The task is to find, among 11 crystals of space group P3m1 that contain arsenic, one whose bulk modulus equals 58.65 GPa within 1.00 GPa. Each candidate is calculated in turn with CP2K 2026.2 at the PBE+D3 level. For each candidate, the volume per atom from earlier calculations is given in the table below.

<table>
<tr><th>candidate</th><th>volume per atom (Å³)</th></tr>
<tr><td>Al2SbAs</td><td>26.4</td></tr>
<tr><td>AlIn3SbAs3</td><td>29.3</td></tr>
<tr><td>AlIn2AsP2</td><td>25.1</td></tr>
<tr><td>Al3AsP2</td><td>21.4</td></tr>
<tr><td>Al3As2P</td><td>22.3</td></tr>
<tr><td>Ag2PbAsI</td><td>27.9</td></tr>
<tr><td>AlInAsP</td><td>24.5</td></tr>
<tr><td>GaInAsN</td><td>19.5</td></tr>
<tr><td>AlTlAsP</td><td>25.4</td></tr>
<tr><td>In3As2P</td><td>28.1</td></tr>
<tr><td>Al3SbAsP</td><td>24.3</td></tr>
</table>

Earlier results for crystals of space group P3m1 that contain arsenic show that a larger volume per atom mostly goes with a lower bulk modulus. This is used to guide the choice of candidates.

The first crystal calculated is AlIn2AsP2, with a bulk modulus of 64.38 GPa.

Since the result is too high, a larger volume per atom is required. The candidate Al2SbAs (26.4 Å³) gives 58.95 GPa.

The target, 58.65 GPa, is met by this crystal, which is therefore the one sought.